Among 12 aluminium-doped crystals, I searched for one with a substitution energy of -0.77 eV, within 0.10 eV. The calculations used r2SCAN+D3(BJ) in VASP, one candidate per run.

Earlier calculations give the change in volume per atom of each candidate. Here they are:

```
candidate   crystal structure                      defect  change in volume (%)
MgZnCl4                 P-4m2  Al-doped, cell of 24 atoms                   0.8
SnC7                    P-43m  Al-doped, cell of 32 atoms                  -3.5
PtSnSe2S2                P2/m  Al-doped, cell of 24 atoms                  -2.4
HfTiSe2S2                P2/m  Al-doped, cell of 24 atoms                  -0.8
ZrSnTe4                 P-3m1  Al-doped, cell of 24 atoms                  -2.0
TiS2                CdI2 type  Al-doped, cell of 27 atoms                  -1.0
TiPtTe2Se2              P-3m1  Al-doped, cell of 24 atoms                   1.1
ZrSnSe3S                 P3m1  Al-doped, cell of 24 atoms                  -2.1
GeSiC2                  P-6m2  Al-doped, cell of 36 atoms                  -1.0
HfTaSnSe6                P3m1  Al-doped, cell of 36 atoms                  -1.8
PtTeSe                   P3m1  Al-doped, cell of 27 atoms                   1.7
As2Te3                   C2/m  Al-doped, cell of 30 atoms                   0.3
```

Among aluminium-doped crystals, a larger change in volume per atom mostly goes with a higher substitution energy. That is what earlier results show. It guided my choice here.

The first candidate is Al-doped ZrSnTe4. Its substitution energy comes out as -0.50 eV. That is too high. So the next candidate has a smaller change in volume per atom: Al-doped ZrSnSe3S, at -2.1 %. It gives -0.39 eV. Al-doped ZrSnSe3S took the result further from the target. That shows the change in volume per atom is only a rough guide. Since the value is too high, we choose Al-doped PtSnSe2S2, whose change in volume per atom is smaller at -2.4 %. Its result is -0.79 eV. That matches the target of -0.77 eV. The search ends with this crystal, after three runs.